# Searching crystals that contain sulfur for a given effective hole mass

Using PBE in VASP 6.6.1, I calculate the effective hole mass of 11 crystals that contain sulfur one by one until one comes to 0.14 mₑ, within 0.02 mₑ.

Here is the minimum direct gap of each candidate, as known from previous calculations.

| candidate | minimum direct gap (eV) |
|---|---|
| ZnCdHg2S4 (Cm) | 0.31 |
| GaInAg2S4 (I-4) | 0.62 |
| Zn7HgSe2S6 (Cm) | 1.18 |
| Sn2TeS (Pm) | 0.59 |
| KHf2AlS5O (Amm2) | 1.26 |
| Mg3Se2S (P-6m2) | 1.82 |
| MgCdSeS (Cm) | 1.66 |
| ZnIn2S4 (I-4) | 1.57 |
| Zn7Se5S2 (R3m) | 1.19 |
| BaNa2S2 (P-3m1) | 2.95 |
| ZrAg2WS6 (R3) | 0.65 |

I choose the candidates using a trend from earlier results: among crystals that contain sulfur, the effective hole mass is mostly larger where the minimum direct gap is larger.

The first candidate is GaInAg2S4, and its effective hole mass comes out as 0.31 mₑ. The result is above the target. I therefore choose ZnCdHg2S4, with a smaller minimum direct gap of 0.31 eV, and get 0.13 mₑ. With this result I have found the crystal I was looking for.